Adjusting biaxial strain in the (0001) plane to obtain a given density for AlSb (wurtzite)

The aim is to find, by calculation with CHGNet 0.3.0 in the chgnet package, the biaxial strain in the (0001) plane for which the density of AlSb (wurtzite) equals 4.05 g/cm³ within 0.01 g/cm³. Calculations are available at 0, +0.8, +1.6 and +2.4 % and at no other settings.

Starting at 0 % gives a value of 4.12 g/cm³.

The value so far is too high. Since stretching a crystal usually lowers its density, the next setting is +1.6 %, which gives 4.05 g/cm³. Here the result agrees with the target of 4.05 g/cm³ to within the tolerance, and the search closes after two runs.